The question is at which strain along [001] under uniaxial stress the volume per atom of LuBi (rock salt) comes to 28.57 Å³ to within 0.02 Å³. It is answered by calculations with WC in GPAW. The protocol allows calculations at -1.5, -1, -0.5 and 0 % and at no intermediate or further settings.

First setting: 0 %. Result: 28.92 Å³. At this stage the result is too high, and stretching a crystal usually gives it more volume. Setting −1 % is therefore run next. It gives 28.69 Å³.

A straight line through the last two runs reaches the target at about −1.52 %. The nearest available setting is −1.5 %, which gives 28.57 Å³. With this result inside the tolerance, the search is concluded.